The aim is the strain along [001] under uniaxial stress at which Ga2Au (antifluorite) has a volume per atom of 19.88 Å³ (tolerance 0.01 Å³). Runs were done with PBE in Quantum ESPRESSO. Only -1.5, 0, +1.5 and +3 % can be run, and nothing in between.

The initial calculation at -1.5 % gives 19.78 Å³. Current result: too low. Stretching a crystal usually gives it more volume, so the correction points one way, and 0 % is the next run. It gives 19.83 Å³.

From a linear estimate the target lies at about +1.5 %, so next is +1.5 %, the closest available. It gives 19.88 Å³. The target was 19.88 Å³, and this result is within the tolerance, which ends the search.